### Tuning the maximum zone-centre phonon frequency without LO shift of SnS2 (R-3m) by biaxial strain in the (0001) plane

The question is which biaxial strain in the (0001) plane gives SnS2 (R-3m) a maximum zone-centre phonon frequency without LO shift of 350.72 cm⁻¹, within 1.00 cm⁻¹. Runs at several settings with r2SCAN+D3(BJ) in the unnamed code answer it. For reference, the available settings are -1.6, -0.8, 0, +0.8 and +1.6 %, and no others.

At 0 %, the first calculation yields 362.45 cm⁻¹. That lies too high. To see how the value responds, a second run follows at -0.8 %, giving 368.41 cm⁻¹. The last two points define a straight line that meets the target at about +1.57 %. At +1.6 %, the closest available setting, the value is 350.55 cm⁻¹. The result meets the target within the tolerance, which ends the search after three runs.